Among 12 films that contain indium, I looked for one with a surface energy of 0.77 J/m² (within 0.07 J/m²), calculating candidates one by one with r2SCAN in VASP 6.6.1.

Earlier calculations provide the mean nearest-neighbour distance for every candidate, as shown in the following table.

| candidate | crystal structure | film | mean nearest-neighbour distance (Å) |
|---|---|---|---|
| YSc2InN4(100) | I4/mmm | 7.0 Å | 2.267 |
| InAs(10-10) | wurtzite | 14.9 Å | 2.618 |
| GaInTeS2(010) | Imm2 | 15.0 Å | 2.408 |
| AlGaInP3(010) | Cm | 5.9 Å | 2.366 |
| GaInSbP(11-20) | P3m1 | 6.3 Å | 2.494 |
| Ga2InAs3(010) | Imm2 | 18.7 Å | 2.474 |
| InBiTe2(11-20) | R-3m | 9.0 Å | 3.015 |
| Al2GaInN4(010) | Cm | 4.8 Å | 1.871 |
| InAlN2(010) | Pna2_1 | 6.6 Å | 1.894 |
| InN(110) | zinc blende | 7.1 Å | 2.109 |
| InAgSe2(11-20) | P3m1 | 8.6 Å | 2.562 |
| GaInP2(11-20) | R3m | 6.0 Å | 2.385 |

Earlier results for films that contain indium show that those with a larger mean nearest-neighbour distance mostly have a lower surface energy, and this is used to guide the choice of candidates.

1. The first candidate is GaInTeS2(010), with a calculated surface energy of 0.45 J/m².
2. Too low, so YSc2InN4(100) was next, as its mean nearest-neighbour distance of 2.267 Å is smaller. The result was 1.12 J/m².
3. A linear estimate from the last two points places the target near a mean nearest-neighbour distance of 2.341 Å. The closest remaining candidate is AlGaInP3(010), at 2.366 Å, which yielded 0.93 J/m².
4. That is too high, so the next candidate should have a larger mean nearest-neighbour distance: GaInP2(11-20), at 2.385 Å. It gave 0.80 J/m².

The result agrees with 0.77 J/m², which identifies this crystal as the one sought.